# Finding the share of Zr replaced by Hf that gives ZrN (rock salt) a target bulk modulus

For ZrN (rock salt) we ask which share of Zr replaced by Hf gives a bulk modulus of 278.12 GPa within 1.00 GPa. The answer comes from a series of PBEsol calculations carried out in VASP. The available settings are 0, 25, 50, 75 and 100 %, and no others can be used for a run.

Our first calculation is at 0 %. It gives 270.29 GPa. With the first run at one end of the range giving too low a value, the search can only continue toward the other end. The next step is 50 %, which yields 280.85 GPa.

The target lies between the results at 0 % and 50 %, so we try 25 %, which lies between them. It gives 275.80 GPa. Here the search ends without a match. The results for 25 % and 50 % lie on either side of 278.12 GPa, and both are outside the tolerance. The better of the two is 25 %, at 275.80 GPa. Linear interpolation puts the target at about 36 %.